The volume per atom of Zn2Al3GaO8 (Cm) should come to 10.235 Å³, within 0.020 Å³. I searched for the biaxial strain in the (010) plane that does this, using MACE-MPA-0 in MACE. We can only run it at -4.5, -3, -1.5 and 0 %.

At 0 %, the result was 10.373 Å³. The value so far is too high. We know that stretching a crystal usually gives it more volume. So I tried −3 % next. It gives 10.084 Å³. From the last two runs, a linear estimate gives roughly −1.4 %. So I ran −1.5 %, the nearest setting. That gave 10.222 Å³. This lies within the tolerance of the target. The search took three runs.